Matching a target maximum zone-centre phonon frequency without LO shift across crystals of space group P3m1

Among 12 crystals of space group P3m1, we look for a maximum zone-centre phonon frequency without LO shift of 444 cm⁻¹, within 20 cm⁻¹. One candidate at a time, LDA calculations in Quantum ESPRESSO give the maximum zone-centre phonon frequency without LO shift. The following table gives the bulk modulus of the candidates, taken from earlier calculations.

| candidate | bulk modulus (GPa) |
|---|---|
| MgCd2Te2Se | 46.0 |
| BeCd2Te2Se | 50.5 |
| YScGaN3 | 206.4 |
| ZnCd2Te2Se | 50.2 |
| AlGa2SbP2 | 74.8 |
| LiBS2 | 68.2 |
| YScAlN3 | 215.4 |
| YScInN3 | 197.7 |
| Ga2BP3 | 106.2 |
| GaB2P3 | 129.0 |
| Al3AsP2 | 84.9 |
| YGaN2 | 137.7 |

Earlier results for crystals of space group P3m1 suggest a rule of thumb. If the bulk modulus is higher, the maximum zone-centre phonon frequency without LO shift is mostly higher as well, and this steers the search. We begin with YScAlN3 and obtain a maximum zone-centre phonon frequency without LO shift of 673 cm⁻¹. This is too high, so we move to a crystal with a lower bulk modulus: YGaN2, with 137.7 GPa. It gives 653 cm⁻¹. We need a lower result, so we take AlGa2SbP2, with a lower bulk modulus of 74.8 GPa. The calculation gives 426 cm⁻¹. The search therefore ends with this crystal as the one we are looking for.